Here we search 14 point defects in crystals that contain tellurium for a change in volume per atom of -1.8 %, allowing 0.3 % either way. Every calculation is a PBE+D3(BJ) run in Quantum ESPRESSO, made for one candidate before moving on. Earlier calculations have provided the distance to the site's neighbours for every candidate. These are collected in the following table.

| candidate | crystal structure | defect | mean distance to neighbours (Å) |
|---|---|---|---|
| BiSb3Te3Se3 | R3m | As-doped, cell of 30 atoms | 2.79 |
| BiTe | P-3m1 | Br-doped, cell of 36 atoms | 3.13 |
| Hg4TeSe2S | Amm2 | 25% Cu | 2.45 |
| Bi2TeI | R-3m | 12.5% Br | 3.03 |
| In4Te2SeS | P3m1 | Sb-doped, cell of 32 atoms | 2.79 |
| InTe | P6_3/mmc | As-doped, cell of 32 atoms | 2.64 |
| BiSb3Te4Se2 | P1 | Br-doped, cell of 30 atoms | 3.08 |
| Bi2TeSe | P3m1 | Cl-doped, cell of 36 atoms | 3.20 |
| Ga4TeSe2S | P3m1 | 12.5% P | 2.34 |
| TeSe5 | C2 | I-doped, cell of 24 atoms | 2.84 |
| Cd2HgTe2Se | P3m1 | 25% As | 2.62 |
| Bi2Te3 | R-3m | 25% Pb | 3.19 |
| GaGeTe | R-3m | 25% As | 2.46 |
| Sb2Te2S | P1 | Bi-doped, cell of 30 atoms | 2.78 |

Previous results for point defects in crystals that contain tellurium suggest that a larger distance to the site's neighbours generally accompanies a larger change in volume per atom. The choice of candidate is guided by this.

For the first candidate, Sb-doped In4Te2SeS, we obtain a change in volume per atom of 1.9 %.

That is too high, so we turn to a crystal with a smaller distance to the site's neighbours: Hg4TeSe2S with 25% Cu, whose distance to the site's neighbours is 2.45 Å. It gives -9.3 %.

A linear estimate from the last two results points to a distance to the site's neighbours of roughly 2.68 Å. Among those not yet tried, As-doped InTe lies nearest with 2.64 Å, and we obtain -1.7 %.

With this result we have found the crystal sought, and the search ends.